### Looking for the right band gap among crystals that contain gallium

Here we search for a band gap of 1.02 eV, within 0.10 eV, among 12 crystals that contain gallium. Candidates are calculated one at a time with PBE in the unnamed code.

The following table shows the volume per atom for all candidates, known from earlier calculations.

| candidate | structure | volume per atom (Å³) |
|---|---|---|
| AlGaSbAs | P3m1 | 26.746 |
| Ga4Ag | Ccce | 19.470 |
| AlGaInAs3 | Imm2 | 25.465 |
| Sc3Ga2N5 | Immm | 10.812 |
| AlGaBi2O6 | R3 | 12.031 |
| AlGaPN | Pmm2 | 15.517 |
| GdGaO3 | R3c | 11.767 |
| Ga2Ni6P | P-62m | 11.819 |
| Ga3In2N5 | R-3m | 11.036 |
| Al3Ga2InN6 | P1 | 11.800 |
| GaSb3N4 | P-43m | 17.116 |
| ScGaIn2N4 | I-4 | 14.522 |

Among crystals that contain gallium, earlier results show the band gap mostly falling as the volume per atom rises: a larger volume per atom usually means a smaller band gap. This guides the search.

The first candidate is Ga3In2N5, and its band gap comes out as 0.34 eV. The result is below the target. We therefore pick a crystal with a smaller volume per atom, Sc3Ga2N5 (10.812 Å³), and get 1.06 eV. That is close enough to the target of 1.02 eV, so the search ends with this crystal after two runs.